### Matching a set electron mean free path at 300 K within a group of crystals of space group P-3m1 that contain nickel

Which of 8 crystals of space group P-3m1 that contain nickel has an electron mean free path at 300 K of 28.79 nm, within 0.70 nm? The electron mean free path at 300 K is calculated with PBEsol in the unnamed code, one candidate at a time. The table lists the Drude plasma energy of every candidate, as known from earlier calculations.

| candidate | Drude plasma energy (eV) |
|---|---|
| Al2Ni | 6.28 |
| Ga3Ni2 | 5.51 |
| NiAuSn2 | 6.37 |
| Al3NiRu2 | 5.01 |
| Al3NiCu2 | 6.58 |
| NiPdSn2 | 6.88 |
| Al3Ni2 | 5.38 |
| NiCuSn2 | 7.05 |

The choice is guided by earlier results for crystals of space group P-3m1 that contain nickel: a higher Drude plasma energy mostly means a shorter electron mean free path at 300 K.

For NiPdSn2, tried first, the electron mean free path at 300 K comes out at 11.96 nm. Below the target, so a lower Drude plasma energy is needed: Ga3Ni2, at 5.51 eV, gives 19.38 nm. Too low, hence Al3NiRu2, with Drude plasma energy 5.01 eV, which is lower. It gives 39.79 nm. Linear estimate from the last two results: Drude plasma energy about 5.28 eV. Closest remaining: Al3Ni2 at 5.38 eV, result 28.56 nm. So this crystal is the one sought.